Here the goal is an effective electron mass of 0.833 mₑ for ZrHfO4 (P2_1/m), within 0.004 mₑ, and the setting to vary is biaxial strain in the (001) plane. All runs use PBEsol in VASP. As for the grid, it covers -1.6, -0.8, 0, +0.8 and +1.6 % and nothing in between, since no other settings could be run.

The first run, at -1.6 %, gives 0.779 mₑ.

With the first run at the end of the range already too low, the search could only move one way. Running 0 % gave 0.812 mₑ.

Based on a straight line through the previous two runs, about +1.02 % should do it. Running at +0.8 %, the nearest option, gives 0.836 mₑ.

With that, the target is met within tolerance and no further runs are needed.